Among 12 crystals that contain magnesium, we look for one with a volume per atom within 0.700 Å³ of 24.808 Å³. Calculations with PBEsol+D3(BJ) in SIESTA are run for one candidate at a time. Each candidate's mean atomic mass is already available, as the table shows.

```
candidate          mean atomic mass (u)
Na2MgSe2 (P-4m2)                     46
MgCdS2 (P3m1)                        50
Mg3BeHg3S7 (R3m)                     65
SrMg2Sb2 (P-3m1)                     76
MgAl2SiO6 (P-3m1)                    20
MgZnSe2 (P6_3mc)                     62
Mg2SeS (R-3m)                        40
Mg2ZnCdS4 (Cm)                       44
Mg2ZnCdO4 (Cm)                       36
KMgSb (P4/nmm)                       62
MgZnO2 (Cm)                          30
MgZn3Se4 (P3m1)                      67
```

The choice is guided by earlier results for crystals that contain magnesium, in which a higher mean atomic mass mostly comes with a larger volume per atom.

1. We begin with Mg2ZnCdO4. Its volume per atom comes out as 12.671 Å³.
2. Since the value is too low, we choose Mg3BeHg3S7, whose mean atomic mass is higher, at 65 u. Its result is 22.157 Å³.
3. From a straight line through the two latest results, we expect the target near a mean atomic mass of 73 u. The nearest remaining candidate is SrMg2Sb2, with 76 u, which gives 28.596 Å³.
4. The linear estimate from the last two results is a mean atomic mass of about 70 u. Of the crystals left, MgZn3Se4, at 67 u, is nearest, and it gives 23.159 Å³.

We can now state the result of the search. Based on what has been computed and on the rule that directed the choices, the mean atomic mass we are looking for lies between 67 u and 76 u. No untried candidate falls within these limits. The closest result remains that of MgZn3Se4, at 23.159 Å³.